### Screening crystals of space group P2/m for a target minimum direct gap

Target: a minimum direct gap of 1.23 eV, within 0.20 eV, among 12 crystals of space group P2/m. Candidates are calculated one at a time with HSE06@PBE in GPAW. The calculations use structures relaxed earlier with PBEsol. Candidates, with mean atomic mass as already known:

```
candidate   mean atomic mass (u)
BaCaMg4As4                 57.43
YAl2InN4                   39.21
Zn2GaAgO4                  46.54
Nb2O5                      37.97
Mg4ZnSnO6                  31.44
NaLaMg4As4                 55.88
NaLaCd4P4                  73.54
SiSn3O8                    42.68
NaLaMg4Bi4                109.50
NaLaMg4Sb4                 74.62
Si3GeO8                    23.74
NaMgHBr2                   41.62
```

Earlier results for crystals of space group P2/m show that those with a higher mean atomic mass mostly have a smaller minimum direct gap. This guides the choice of candidates.

The first candidate is BaCaMg4As4, with a minimum direct gap of 1.82 eV. A candidate with a higher mean atomic mass should bring the value down. The next one is NaLaCd4P4, whose mean atomic mass is 73.54 u, and it gives 1.51 eV. Too high. Next is NaLaMg4Sb4, with the higher mean atomic mass of 74.62 u, giving 0.93 eV. No remaining candidate has a mean atomic mass between 73.54 u and 74.62 u, the range implied by the results so far and by the search rule. The search therefore ends without a match. Closest value: 1.51 eV, for NaLaCd4P4.